This section locates, by PBE calculations in VASP, the pressure for which the mean nearest-neighbour distance of ZnO (wurtzite) equals 2.003 Å within 0.003 Å. Calculations are available only at 0, 4, 8 and 12 GPa.

Starting at 12 GPa, we obtain 1.952 Å. It is known that pressure usually brings the atoms closer together. As the result was too low, the search moved to 4 GPa and obtained 1.984 Å.

A straight line through the last two runs reaches the target at about -0.8 GPa. The nearest available setting, 0 GPa, gives 2.003 Å. With this, the search for 2.003 Å is complete after three runs.